# Search for the strain along [010] under uniaxial stress that yields a target mean nearest-neighbour distance in TiIr2RuO8 (Cmm2)

The strain along [010] under uniaxial stress at which the mean nearest-neighbour distance of TiIr2RuO8 (Cmm2) reaches 1.9720 Å, within 0.0005 Å, is determined from SevenNet-0 calculations performed with SevenNet. The accessible settings were limited to -1.6, -0.8, 0, +0.8 and +1.6 %, and no intermediate values were considered.

A value of 1.9746 Å results from the initial calculation at 0 %.

The value obtained so far was too high. Since stretching a crystal usually moves its atoms apart, the search was moved to -1.6 %, where 1.9690 Å was obtained.

A straight line through the last two runs reaches the target at about -0.74 %. The nearest available setting, -0.8 %, gives 1.9721 Å.

The target of 1.9720 Å is thus met within the tolerance, and no further runs were required.